For SiO2 (P3_221), the task is to tune the biaxial strain in the (0001) plane until the strain normal to the plane is 0.34 % to within 0.03 %. The calculations were done with PET-OMat-S in UPET. We can only run at -1, -0.5, +0.5 and +1 %, which means the closest match among those is the best we can report.

I started at +1 % and got -0.33 %.

The value so far is too low. Since a crystal that is stretched in a plane usually gets thinner across it, the next setting to try is +0.5 %, which gave -0.16 %.

The linear estimate from the last two runs is about -0.97 %. I used the nearest available setting, -1 %, and got 0.34 %.

That sits within the tolerance of the target, so no further runs are needed. Total: three runs.

All of the runs mentioned so far are collected here, oldest first:

<table>
<tr><th>strain (%)</th><th>normal strain (%)</th></tr>
<tr><td>1</td><td>-0.33</td></tr>
<tr><td>0.5</td><td>-0.16</td></tr>
<tr><td>-1</td><td>0.34</td></tr>
</table>